At which biaxial strain in its plane does the minimum direct gap of GeS (single layer) reach 1.96 eV, within 0.01 eV? This is determined by calculations with PBE in FLEUR. Runs are possible only at the following settings: -0.5, 0, +0.5 and +1 %.

Starting at 0 %, a value of 1.89 eV is found. Result too low. A second setting, +0.5 %, is tested to fix the direction. It gives 1.92 eV. The last two runs, joined by a straight line, put the target near +1.17 %. At +1 %, the nearest available setting, 1.96 eV is obtained. This falls within the tolerance, so no further settings were tried.